**Picking, from crystals of space group Cm that contain nitrogen, a crystal with a chosen mean nearest-neighbour distance**

The task is to find, among 12 crystals of space group Cm that contain nitrogen, a crystal whose mean nearest-neighbour distance is 2.188 Å within 0.010 Å. Each candidate is computed in turn with PBEsol in VASP 6.6.1.

The table gives the known mean atomic mass of the candidates.

| candidate | mean atomic mass (u) |
|---|---|
| YSc3AlN5 | 32.1 |
| Zr2Ta3NbN3 | 95.6 |
| ScAl2GaInN5 | 35.3 |
| HfWN2 | 97.6 |
| Al3InN4 | 31.5 |
| Al2In3SbN4 | 57.6 |
| Al3Ga3SbN5 | 40.2 |
| AlB3N4 | 14.4 |
| Y2Al3GaN6 | 34.4 |
| YSc4Al2N7 | 30.1 |
| NaLi3Ge8N12 | 33.0 |
| Zr2HfTi3N6 | 49.0 |

Among crystals of space group Cm that contain nitrogen, earlier results show that the mean nearest-neighbour distance is mostly larger where the mean atomic mass is higher. This rule guides the search.

For YSc4Al2N7, the first candidate, the result is 2.119 Å. Too low, then. Next is Al3Ga3SbN5, whose mean atomic mass of 40.2 u is higher, and it yields 1.965 Å. For Al3Ga3SbN5, the outcome runs against the tendency, so mean atomic mass does not account for everything. The search goes on. As the value falls short of the target, the next candidate should have a higher mean atomic mass. This is Zr2Ta3NbN3, at 95.6 u, which gives 2.162 Å. To bring the value up, the next candidate has a higher mean atomic mass: HfWN2 (97.6 u). It returns 2.191 Å. That result matches the target of 2.188 Å, and the search stops after four runs.